Here is how I found the strain along [100] under uniaxial stress at which Ta2MoC3 (I4/mmm) has a volume per atom of 10.815 Å³, to within 0.008 Å³. All runs were done with PET-OMat-S in UPET. I should add that I can only run the calculations at -3, -2, -1 and 0 % and at nothing in between.

To begin with I tried 0 %, which gave 10.975 Å³. The value so far was too high, and since stretching a crystal usually gives it more volume, the next setting had to lie on the side that corrects this. I chose −1 %, which gave 10.922 Å³. A straight line through the last two runs reaches the target at about −3.0 %, and the nearest setting available is −3 %, which gave 10.819 Å³. Since this lies within the tolerance, the search was complete after three runs.